Among 12 point defects in crystals that contain arsenic, we search for one with a change in volume per atom of 1.2 %, within 0.1 %. Candidates are calculated one at a time with GFN1-xTB in tblite.

Each candidate's distance to the site's neighbours, as obtained in earlier calculations, is given in the table.

\begin{tabular}{lrrr}
\hline
candidate & crystal structure & defect & mean distance to neighbours (Å) \\
\hline
AlGa2As3 & I-4m2 & Sn-doped, −1.2\% biaxial strain in the (001) plane, cell of 30 atoms & 2.69 \\
Al3Ga4As7 & R3m & Cd-doped, cell of 42 atoms & 2.68 \\
Al3Ga2As3P2 & Cm & 11.1\% Si & 2.35 \\
Al2Ga3SbAs4 & R3m & Ge-doped, cell of 30 atoms & 2.52 \\
Al4AsP3 & Amm2 & Hg-doped, −1.2\% biaxial strain in the (001) plane, cell of 32 atoms & 2.62 \\
Al2GaAsP2 & Imm2 & Mg-doped, cell of 30 atoms & 2.51 \\
Ga5BAs6 & Pmm2 & Sb-doped, cell of 24 atoms & 2.63 \\
GaAs & wurtzite & P-doped, cell of 36 atoms & 2.46 \\
InAs & zinc blende & 12.5\% Re & 2.32 \\
GaAlAs2 & Cm & Te-doped, cell of 24 atoms & 2.66 \\
Al5GaAs2P4 & Cm & Sb-doped, cell of 36 atoms & 2.60 \\
AlGa5As4P2 & Pmm2 & Si-doped, cell of 24 atoms & 2.32 \\
\hline
\end{tabular}

Earlier results for point defects in crystals that contain arsenic show that those with a larger distance to the site's neighbours mostly have a larger change in volume per atom, which guides the choice.

Ge-doped Al2Ga3SbAs4 comes first and gives 0.5 %. This is too low, so a crystal with a larger distance to the site's neighbours is next: Sb-doped Al5GaAs2P4, at 2.60 Å. It gives 0.9 %. A straight line through the last two points meets the target at a distance to the site's neighbours of about 2.66 Å, so Te-doped GaAlAs2 (2.66 Å) is next. It gives 3.9 %. Linear estimation from the last two results suggests a distance to the site's neighbours near 2.61 Å. Among the remaining crystals, Hg-doped Al4AsP3 with 2.62 Å is closest and gives 1.1 %. The result is within tolerance, and the search ends with this crystal after four runs.